Problem: at which biaxial strain in the (001) plane does the volume per atom of ZrHfSi2Ge4O16 (C2/m) reach 9.631 Å³, to within 0.010 Å³? This is answered by calculations with PET-MAD-S 1.6 in UPET. Only -2.25, -1.5, -0.75 and 0 % may be used as settings for the runs.

Run 1 at -0.75 %: 9.661 Å³. The value so far is too high. Since stretching a crystal usually gives it more volume, the next setting to try is -2.25 %, which gives 9.518 Å³.

The target lies between the results at -2.25 % and -0.75 %, so we try -1.5 %, in between. It gives 9.590 Å³. Neither -1.5 % nor -0.75 % gives a result within the tolerance, although the target of 9.631 Å³ lies between them and no setting exists in between. The closest result is that of -0.75 %, namely 9.661 Å³. A straight line through the two results meets the target at about -1.07 %.